**A search of crystals that contain sodium for a given transverse speed of sound**

Which of 10 crystals that contain sodium reaches a transverse speed of sound of 2.66 km/s, within 0.08 km/s? Candidates are calculated one after another with SevenNet-l3i5 in SevenNet. The candidates and their volumes per atom, from earlier calculations:

```
candidate      structure  volume per atom (Å³)
NaAgBi2O6             R3                 15.18
NaLiB2C2           P-6m2                  8.64
Na3CaLuSe4         P-43m                 30.67
NaLiTa2O6           Cmmm                 11.96
NaTi2BiO6         P4/mmm                 11.86
Na2TaNbO6             Pm                 12.86
Na2CuO2           I4/mmm                 14.46
NaLiS       half-Heusler                 19.86
Na4SiGeS5O            Cm                 23.38
Na4LiF5             R-3m                 12.04
```

Earlier results for crystals that contain sodium show that those with a larger volume per atom mostly have a lower transverse speed of sound. This guides the choice of the next candidate.

1. Candidate one, NaLiB2C2, yields 6.49 km/s.
2. To bring the value down, Na4SiGeS5O (volume per atom 23.38 Å³, so larger) is tried: 2.20 km/s.
3. Linear estimate: volume per atom near 21.80 Å³. The nearest remaining candidate, NaLiS at 19.86 Å³, gives 2.60 km/s.

With this result inside the tolerance, this crystal is the answer. The search ends.